This section shows how to search a set of 14 crystals that contain silver for a band gap of 4.53 eV, within 0.20 eV. The band gap of each candidate is calculated in turn with r2SCANh in VASP 6.6.1. The geometry of each crystal was fixed in advance by a relaxation with PBEsol. For every candidate the mean atomic mass is already known, as listed in the following table.

| candidate | structure | mean atomic mass (u) |
|---|---|---|
| KAgB2H8 | P3m1 | 15 |
| InAgS2 | I-42d | 72 |
| GaInAg2O4 | P2/m | 58 |
| KAlAgF5 | Pmmm | 34 |
| AgHF2 | R-3m | 37 |
| K5AgTe3 | P-62m | 76 |
| CuAgB2H8 | P3m1 | 17 |
| TiAg4S4 | I-42m | 68 |
| TiAg4Se2S2 | Fmm2 | 78 |
| TiAg4Se4 | I-42m | 88 |
| K4AgAuP2 | Cm | 65 |
| NaAgB2H8 | P3m1 | 13 |
| ScAgTeS | Pmm2 | 78 |
| GaAgHg2Te4 | I-4 | 136 |

Earlier results for crystals that contain silver show that those with a higher mean atomic mass mostly have a smaller band gap. We use this trend to guide our choice.

1. Our starting candidate is KAgB2H8, whose band gap is found to be 4.23 eV.
2. The result falls short of the target. Following the rule of thumb, we move to a lower mean atomic mass and calculate NaAgB2H8, whose mean atomic mass is 13 u. The result is 4.58 eV.

This is the crystal we were looking for, and the search ends here after two runs.